This search covers 9 films that contain oxygen. The goal is an electron affinity of 5.06 eV, within 0.05 eV. Candidates are calculated one at a time with PBE in VASP. Before these calculations, all structures were relaxed with LDA.

For each candidate, the band gap is already known from previous calculations. The table collects them.

| candidate | crystal structure | film | band gap (eV) |
|---|---|---|---|
| GeO2(0001) | P3_121 | 9.4 Å | 2.97 |
| Sc2TiSiO7(010) | Cm | 8.6 Å | 3.96 |
| TaNO(001) | P2_1/c | 10.1 Å | 1.82 |
| Ga3InO6(100) | – | 12 Å, In at the surface | 2.32 |
| In2O3(0001) | R-3c | 4.8 Å | 1.28 |
| SnSiO4(010) | Cmmm | 15.9 Å | 1.72 |
| SiO2(001) | P4_12_12 | 8.6 Å | 3.80 |
| LiNbO3(11-20) | R3c | 10.1 Å | 3.17 |
| MgGeO3(11-20) | R-3 | 9.8 Å | 2.79 |

For films that contain oxygen, earlier results link two properties. A larger band gap mostly comes with a smaller electron affinity. We pick candidates with this in mind.

SiO2(001) is calculated first. Its electron affinity is 4.08 eV. Too low. We move to a smaller band gap and choose MgGeO3(11-20) (2.79 eV). The result is 4.12 eV. The result is below the target. The next candidate should have a smaller band gap. We take TaNO(001), whose band gap is 1.82 eV. It gives 5.04 eV. TaNO(001) meets the target with 5.04 eV. The search took three runs.